Y2Sc3AlN6 (P3m1): the biaxial strain in the (0001) plane at which a target mean nearest-neighbour distance is reached

For Y2Sc3AlN6 (P3m1), the biaxial strain in the (0001) plane is to be found at which the mean nearest-neighbour distance comes to 2.2893 Å, with a tolerance of 0.0009 Å. The runs are done with PET-OMat-S in UPET. Only the settings 0, +0.5, +1 and +1.5 % can be used for the runs.

A first run at 0 % gives 2.2768 Å. Because stretching a crystal usually moves its atoms apart, a value that is too low indicates on which side the next setting should lie. The setting +1 % was taken and yielded 2.2889 Å. This result is accepted, as it falls within the tolerance of the target. The search required two runs.